Screening crystals that contain arsenic by minimum direct gap

Among 10 crystals that contain arsenic, I want one whose minimum direct gap is 0.841 eV, within 0.030 eV. I run optB86b-vdW in VASP, one candidate after another. All structures had been relaxed with r2SCAN first. I already have the mean atomic mass for each candidate. It is listed here:

```
candidate    structure  mean atomic mass (u)
Ga3As2P         Cmc2_1                    65
TaNb2AsO10          Pm                    43
Al2BAsP2         I-4m2                    34
AlGa2SbAs2        Imm2                    73
Al6Sb2AsP3        P3m1                    48
B3Sb2As           Imm2                    58
B6AsN5              Cm                    17
Al3In2As3P2        R3m                    60
AlIn2As2P         Imm2                    73
Al3Ga5As8           Cm                    64
```

I rely on a trend seen in earlier results for crystals that contain arsenic: a higher mean atomic mass usually means a smaller minimum direct gap.

1. I begin with B6AsN5 and get a minimum direct gap of 1.280 eV.
2. Too high. Moving to a higher mean atomic mass, the next choice is Al6Sb2AsP3 (48 u), which yields 0.638 eV.
3. A linear estimate gives a mean atomic mass of about 38 u. Among the remaining candidates, Al2BAsP2 is closest with 34 u. It gives 0.882 eV.
4. That is above the target. Next is TaNb2AsO10, with a higher mean atomic mass of 43 u. Result: 0.871 eV.

So this is the one, and I stop here.